We ask at which biaxial strain in the (0001) plane the strain normal to the plane of WMoSiC (P3m1) reaches -1.31 %, within 0.10 %. PBEsol calculations in GPAW 26.7.0 answer this. Calculations are available only at -2, -1, +1 and +2 %.

At +1 %, the result is -0.66 %. The value so far is too high. Since a crystal that is stretched in a plane usually gets thinner across it, the next run uses +2 %. It gives -1.34 %. This value is close enough to -1.31 %. The search is complete after two runs. An interpolation between the runs places exactly -1.31 % at about +1.96 %.